The aim is to find the pressure at which the band gap of SnSiO4 (Pmmm) reaches 4.285 eV, within 0.050 eV. Calculations with HSE06@PBE in GPAW 26.7.0 answer this. Before these calculations, all structures had been relaxed with PBE. Calculations could be carried out at 0, 5, 10 and 20 GPa and at no other settings.

We begin at 0 GPa. The result is 3.284 eV. Since the first setting lies at one end of the range, a result that is too low leaves only one side open. The search moves to 10 GPa. This run gives 3.826 eV. A linear estimate from the last two points puts the target near 18.5 GPa. We run at 20 GPa, the closest setting available. The result is 4.311 eV. The result is within the tolerance. No further runs are needed.